I am searching 16 films that contain arsenic for an ionisation energy of 5.660 eV, within 0.030 eV, calculating one candidate at a time with LDA in CP2K. I used structures relaxed beforehand with r2SCAN.

Listing the band gap of each candidate, taken from calculations done before:

```
candidate          crystal structure    film  band gap (eV)
Al5SbAs3P(010)                    Cm   4.1 Å           1.95
AlGaInAs3(10-10)              P6_3mc   3.5 Å           1.52
Al3Ga2As5(11-20)                 R3m   6.0 Å           0.35
Al2In3As5(11-20)                 R3m   6.3 Å           0.48
In3SbAs2(100)                  I-4m2   4.4 Å           1.02
Al2GaInSbAs3(010)                 Cm  10.4 Å           0.80
In5AsP3N(010)                   Imm2   8.2 Å           0.26
Ga5As2P3(100)                     C2  17.5 Å           1.00
AlGa2As3(11-20)                 P3m1   8.0 Å           1.06
Al4As3P(010)                      Cm   7.9 Å           1.81
Al2AsN(010)                       Cm   5.4 Å           1.12
Ga4CdAs4S(11-20)                 R3m   4.0 Å           1.74
ZnAsS(010)                      Pnma   3.7 Å           0.93
GaInAsN(11-20)                   R3m   3.6 Å           1.34
GaAlAs2(100)                  Pmn2_1   6.1 Å           0.38
Al2Ga3As5(100)                 I-4m2   4.0 Å           1.70
```

From what I have seen before for films that contain arsenic, the band gap and the ionisation energy tend to rise together. I pick candidates on that basis.

I started with Ga4CdAs4S(11-20) and got 5.446 eV. To bring the value up I chose Al5SbAs3P(010), whose band gap of 1.95 eV is larger. Its result is 5.764 eV. The linear estimate from the last two results is a band gap of about 1.88 eV. The closest remaining candidate is Al4As3P(010), at 1.81 eV, which gives 5.670 eV. Close enough to 5.660 eV. This is the one.